The question is which biaxial strain in the (100) plane brings the density of ZrTiSi2 (P2_1/m) to 5.167 g/cm³, within 0.020 g/cm³. Each run uses PET-OMat-S in UPET. Only the settings -4.5, -3, -1.5 and 0 % are available for runs.

Starting at 0 % gives 4.933 g/cm³. The value so far is too low. Since stretching a crystal usually lowers its density, the next run uses −1.5 %, which gives 5.044 g/cm³. On a straight line through the last two points, the target lies at about −3.2 %. A run at the nearest setting, −3 %, gives 5.155 g/cm³. This is within tolerance of the target, 5.167 g/cm³, and the search ends after three runs.